### Which of the crystals of space group I4/mmm has the wanted elastic constant C44

Among 13 crystals of space group I4/mmm, one with an elastic constant C44 of 90 GPa, within 3 GPa, is sought. Calculations with PET-OMAD-S in UPET are run one candidate at a time. Earlier calculations report the mean nearest-neighbour distance for all candidates. The values are collected in the following table.

```
candidate  mean nearest-neighbour distance (Å)
AlTl5Bi6                                 3.377
BaLi2Ga2                                 2.743
ScCu2                                    2.635
Sc2GaN3                                  2.145
Ba2HgH6                                  2.229
VAl3                                     2.640
Ti2Cd                                    2.804
LaRu2Si2                                 2.546
Al3Ag                                    2.850
CaNi2P2                                  2.397
ZrPd2                                    2.790
Hg5Te4Se                                 2.898
Ba3Mo2O7                                 2.194
```

Among crystals of space group I4/mmm, a larger mean nearest-neighbour distance mostly goes with a lower elastic constant C44. This follows from earlier results and guides the search.

1. First, BaLi2Ga2 is calculated. The result is 11 GPa.
2. The value falls short of the target. Sc2GaN3, whose mean nearest-neighbour distance is smaller at 2.145 Å, is calculated next. It gives 164 GPa.
3. Joining the last two results by a straight line points to a mean nearest-neighbour distance near 2.434 Å. CaNi2P2 is nearest among those left, with 2.397 Å, and gives 89 GPa.

This crystal is the one we looked for. The search ends here.